Calculations with PBE+D3(BJ) in SIESTA 5.4.2 are made one candidate at a time, to find which of 12 crystals that contain zinc has a band gap of 2.6 eV, within 0.1 eV. Structural relaxation was done beforehand, with PBE. Each candidate comes with a known mean atomic mass, shown in the following table.

| candidate | structure | mean atomic mass (u) |
|---|---|---|
| MgZn4O5 | R-3m | 37 |
| MgZnSe2 | P6_3mc | 62 |
| MgZnO2 | Pmn2_1 | 30 |
| ZnCdSeS | P3m1 | 72 |
| ZnCdTe2 | P3m1 | 108 |
| ZnCd2Te3 | I-4m2 | 112 |
| Mg3ZnO4 | P4/mmm | 25 |
| Zn3CdS4 | P3m1 | 55 |
| Zn2Cd5HgSe8 | P3m1 | 95 |
| MgZn3O4 | Amm2 | 36 |
| MgZn2O3 | Cmc2_1 | 34 |
| Mg2Zn2TeS3 | Pmm2 | 50 |

For crystals that contain zinc, earlier calculations suggest that the band gap is mostly smaller when the mean atomic mass is higher. The choice of candidates follows that trend.

The search starts with MgZnSe2, which gives 1.7 eV. To bring the value up, a crystal with a lower mean atomic mass is chosen: Mg3ZnO4, at 25 u. It gives 2.6 eV. That matches the target of 2.6 eV, so this crystal is the one sought.